### Finding the share of In replaced by Al that gives ScInN2 (Pmm2) a chosen maximum zone-centre vibration frequency

We seek the share of In replaced by Al at which ScInN2 (Pmm2) has a maximum zone-centre vibration frequency of 751.4 cm⁻¹, to within 8.0 cm⁻¹, and determine it with PBEsol calculations in VASP 6.6.1. Calculations are available only at the following settings: 0, 33.3, 66.7 and 100 %.

The search starts at 33.3 %, where the calculation gives 665.6 cm⁻¹.
That lies below the target, but from one point we cannot yet tell the direction. A second run at 100 % gives 755.9 cm⁻¹.
This is close enough to the target, and no further run is needed.
For completeness, interpolation between the runs gives about 96.7 % for exactly 751.4 cm⁻¹.